The search concerns 8 crystals of the Cu3Au type that contain iron. The aim is to find one with a density of states near the Fermi level of 0.361 states/eV per atom ± 0.010 states/eV per atom, calculating the candidates one at a time with r2SCAN in GPAW. The geometries come from an earlier relaxation with PBEsol.

The candidates and their known mean atomic masses are listed here.

```
candidate  mean atomic mass (u)
AlFe3                     48.63
FeNi3                     57.98
Fe3Ge                     60.04
FePt3                    160.27
Fe3Si                     48.91
GaFe3                     59.31
Fe3Sb                     72.32
Fe3Pt                     90.65
```

The choice is guided by earlier results for crystals of the Cu3Au type that contain iron. In these, a higher mean atomic mass mostly accompanies a higher density of states near the Fermi level.

For the first candidate, FeNi3, the calculated density of states near the Fermi level is 0.564 states/eV per atom. The result exceeds the target. The next candidate should have a lower mean atomic mass, and AlFe3, at 48.63 u, is chosen. It yields 0.359 states/eV per atom. The result matches the target of 0.361 states/eV per atom within the tolerance. This crystal is the one looked for.